Identifying a crystal with a prescribed formation energy among crystals that contain titanium

To find a crystal among 12 crystals that contain titanium whose formation energy equals −2.72 eV/atom within 0.10 eV/atom, we calculated the formation energy candidate by candidate using MACE-MPA-0 in MACE.

For each candidate, the mean nearest-neighbour distance obtained in earlier calculations is given in the table below.

```
candidate     structure  mean nearest-neighbour distance (Å)
Ti3Ag        Cu3Au type                                2.893
TiAl4W            F-43m                                2.665
ScTiIn2O6          I4/m                                2.063
TiSe          NiAs type                                2.605
CaTiAl2O6           R32                                1.898
ZrTi6TaSi8         Pmm2                                2.604
TiWSi4           P4/nmm                                2.608
TiCr2       cubic Laves                                2.571
HfTi2Nb3C6         C2/m                                2.200
ZrTi2SnO8         P-4m2                                1.980
TiTaMo2            C2/m                                2.714
TiAl4Mo            Amm2                                2.669
```

For crystals that contain titanium, a larger mean nearest-neighbour distance has mostly been found alongside a higher formation energy in earlier results, which informed the order in which candidates were examined. The search started with ZrTi6TaSi8, whose formation energy comes out as −0.50 eV/atom. As the value lies above the target, the search continued with ZrTi2SnO8, which has a smaller mean nearest-neighbour distance of 1.980 Å and gives −2.77 eV/atom. This crystal is therefore the one sought, and the search ended after two runs.